For GeC (R-3m), the biaxial strain in the (0001) plane that gives a minimum direct gap of 2.369 eV, within 0.050 eV, is sought here with HSE06@PBE in GPAW 26.7.0. Structures used here come from an earlier relaxation with PBEsol. Calculations can be carried out only at the following settings: -1.2, 0, +1.2 and +2.4 %.

The first run, at 0 %, gives 2.647 eV. Since the value is too high and a single run gives no direction, a second run follows at +2.4 %, giving 2.051 eV.

Using a straight line through the last two runs, the estimate is about +1.1 %. The nearest setting, +1.2 %, yields 2.343 eV. This is within the tolerance of the target, and the search ends.